I looked for a crystal among 15 crystals that contain phosphorus whose density of states near the Fermi level is 0.374 states/eV per atom, allowing 0.010 states/eV per atom either way, using PBE+D3(BJ) in Quantum ESPRESSO on one candidate at a time.

For reference, here is the mean nearest-neighbour distance of every candidate from earlier calculations.

| candidate | structure | mean nearest-neighbour distance (Å) |
|---|---|---|
| AlGaP2N4 | Pmm2 | 1.8297 |
| AgPO2 | P4mm | 1.9469 |
| Hg2PCl | P3m1 | 2.5551 |
| InPN2 | P3m1 | 1.8128 |
| Al2AsP | R-3m | 2.5372 |
| Al2SbP | R-3m | 2.6008 |
| Al2PN | R-3m | 2.2113 |
| Ga2PN | P-6m2 | 2.1112 |
| HgPBr | Cm | 2.3887 |
| SnBi2P2I2 | R3m | 2.9264 |
| Hg6SbP | P-6m2 | 3.0412 |
| Ge2P2Te | P-3m1 | 2.4383 |
| Hg6BiP | P-6m2 | 3.0654 |
| GaB3P2N2 | P3m1 | 1.8466 |
| AlPN2 | P-6m2 | 1.8167 |

For crystals that contain phosphorus, earlier results suggest that the density of states near the Fermi level is mostly higher when the mean nearest-neighbour distance is larger. I pick the next candidate with this in mind.

Starting with Hg6BiP, I obtain a density of states near the Fermi level of 0.481 states/eV per atom.

That is too high, so I take a crystal with a smaller mean nearest-neighbour distance: SnBi2P2I2, with 2.9264 Å. It gives 0.581 states/eV per atom.

The rule of thumb fails for SnBi2P2I2: the result moved away from the target. Clearly the mean nearest-neighbour distance is not all that matters. I keep searching. To bring the value down I go to a smaller mean nearest-neighbour distance: HgPBr at 2.3887 Å gives 0.123 states/eV per atom.

Drawing a straight line through the two most recent results, the target corresponds to a mean nearest-neighbour distance of roughly 2.6834 Å. Of the candidates left, Al2SbP (2.6008 Å) is nearest, and its result is 0.368 states/eV per atom.

So this is the one, found after four runs.